# Finding the biaxial strain in the (001) plane at which CaTiO3 (Pnma) reaches a target mean nearest-neighbour distance

The question is at which biaxial strain in the (001) plane the mean nearest-neighbour distance of CaTiO3 (Pnma) reaches 2.043 Å, within 0.001 Å. We answer it with SevenNet-l3i5 calculations in SevenNet 0.13.0. The available runs are at -1, 0, +1 and +2 % only.

Starting from 0 %, we obtain 2.051 Å. The current value is too high, and stretching a crystal usually moves its atoms apart. So the next run uses −1 %. The result is 2.044 Å. The result matches 2.043 Å within the tolerance, which ends the search after two runs.